We want the strain along [010] under uniaxial stress at which Si5Ge6Sn (Pmm2) has a density of 4.422 g/cm³. A deviation of up to 0.004 g/cm³ is acceptable. The calculations use LDA in CP2K. Runs are available only at -1.5, -0.75, 0, +0.75 and +1.5 %.

We begin at −0.75 %. The result is 4.482 g/cm³. At this point the value is too high. A known fact helps here: stretching a crystal usually lowers its density. It points the search toward +0.75 %. The value for +0.75 % is 4.442 g/cm³. Fitting a straight line to the last two runs gives about +1.50 %. So the next run is at +1.5 %. It gives 4.423 g/cm³. The result is close enough to 4.422 g/cm³. The search is complete after three runs.